The pressure at which CaPd2 (cubic Laves) attains a chosen lattice parameter a

We ask at which pressure the lattice parameter a of CaPd2 (cubic Laves) reaches 7.5557 Å, within 0.0100 Å, and answer this with revTPSS calculations in VASP 6.6.1. Runs are available at 0, 4, 8 and 12 GPa and at no other settings.

Beginning at 8 GPa, we find 7.4770 Å. The value so far is too low. Since pressure usually shortens the lattice parameters, the next run moved to 0 GPa, which gave 7.6374 Å. From a straight line through the last pair of results, the target should be reached near 4.1 GPa. The nearest setting available to us is 4 GPa, and it yields 7.5506 Å. This meets the target of 7.5557 Å within the tolerance, which concludes the search.